The goal is a density of states near the Fermi level of 0.33 states/eV per atom for HfWSiC (R3m), with a tolerance of 0.01 states/eV per atom, and the setting we vary is the strain along [1-100] under uniaxial stress. Each run is a WC calculation in SIESTA. One thing to keep in mind: the structures were relaxed beforehand with a different method, PBEsol. Runs exist for -2, -1, 0, +1 and +2 %. Those are the only settings we can pick from.

The first run, at +1 %, gives 0.37 states/eV per atom. The result is too high. To find out which direction helps, we make a second run at -1 %, which comes out at 0.43 states/eV per atom.

A linear estimate from the last two points puts the target near +2.3 %. So we go to +2 %, the closest available setting, and get 0.34 states/eV per atom. That meets the target of 0.33 states/eV per atom within the tolerance. The search took three runs in total.